# Selecting from crystals of space group R-3m that contain oxygen by band gap

Among 12 crystals of space group R-3m that contain oxygen, I searched for one whose band gap is 2.27 eV to within 0.20 eV. Each candidate was calculated separately with r2SCAN in the unnamed plane-wave code. For each candidate, the formation energy from earlier calculations is as follows.

```
candidate   formation energy (eV/atom)
BaPd4O8                         −0.841
NaWO2                           −1.693
Sr3V2O8                         −3.134
Ba3Nb2O8                        −3.163
GaAgO2                          −1.423
Sr3Nb2O8                        −3.148
RbBiO2                          −1.323
CoNiO2                          −1.087
Mg3ZnSn2O8                      −2.260
Ca3Ta2O8                        −3.181
Sr3Ta2O8                        −3.215
ScAuO2                          −2.438
```

For crystals of space group R-3m that contain oxygen, earlier results show that a higher formation energy mostly goes with a smaller band gap, and I choose the next candidate on that basis.

My first calculation was for Sr3V2O8. It gave 4.10 eV. The result is above the target. Next came Mg3ZnSn2O8, with a higher formation energy of −2.260 eV/atom, which gave 1.92 eV. A straight line through the last two results puts the target at a formation energy of about −2.400 eV/atom. Of the remaining candidates, ScAuO2 comes nearest (−2.438 eV/atom), and it gave 2.22 eV. That matches the target of 2.27 eV within the tolerance, so this is the crystal I was after.